In this example we search among 8 point defects in crystals that contain silicon. The goal is a maximum gap near the Fermi level of 0.8 eV, within 0.1 eV. We run PBEsol calculations in CP2K, one candidate after another.

The next table shows one known value per candidate. It is the change in volume per atom, taken from earlier calculations.

| candidate | crystal structure | defect | change in volume (%) |
|---|---|---|---|
| Ba2SiO4 | Pnma | Sn-doped, cell of 28 atoms | 5.31 |
| TiSiC2 | P6_3mc | 12.5% Sb | 3.12 |
| Si5Ge | Imm2 | 20% As | 1.98 |
| SnSiO4 | Cmmm | 12.5% N | 1.76 |
| Si3N4 | P6_3/m | 12.5% O | 2.76 |
| SiGe | zinc blende | 12.5% Ga | 0.78 |
| Si7Sn | P-4m2 | 7.14% Ga | 0.80 |
| VCoSi | half-Heusler | 25% Pd | 5.25 |

The change in volume per atom is a good guide here. For point defects in crystals that contain silicon, earlier results show that a larger change in volume per atom mostly means a larger maximum gap near the Fermi level. We choose candidates with this in mind.

1. Let us begin with Si3N4 with 12.5% O. Its maximum gap near the Fermi level is 3.6 eV.
2. This result is too high. So we pick a crystal with a smaller change in volume per atom. We choose SiGe with 12.5% Ga, whose change in volume per atom is 0.78 %. It gives 0.2 eV.
3. By a straight line through the last two points, the target lies near 1.13 % in change in volume per atom. Si7Sn with 7.14% Ga (0.80 %) is nearest and gives 0.3 eV.
4. The result is below what we want. We turn to SnSiO4 with 12.5% N, which has a larger change in volume per atom of 1.76 %. Its calculation gives 0.8 eV.

This crystal fits. The search is over.